# Finding the biaxial strain in the (11-20) plane at which Sn (P6_3/mmc) has the desired density

The aim is to find the biaxial strain in the (11-20) plane at which the density of Sn (P6_3/mmc) comes to 5.60 g/cm³, within 0.01 g/cm³. Calculations with PBEsol in VASP are used for this. The runs are restricted to the settings -0.8, 0, +0.8 and +1.6 %. Intermediate values cannot be computed.

A first run is made at +1.6 %. It gives 5.53 g/cm³. As stretching a crystal usually lowers its density, and the present result is too low, the setting +0.8 % lies on the appropriate side. Its run gives 5.59 g/cm³. The result lies within the tolerance of the target value, so the search is complete after two runs.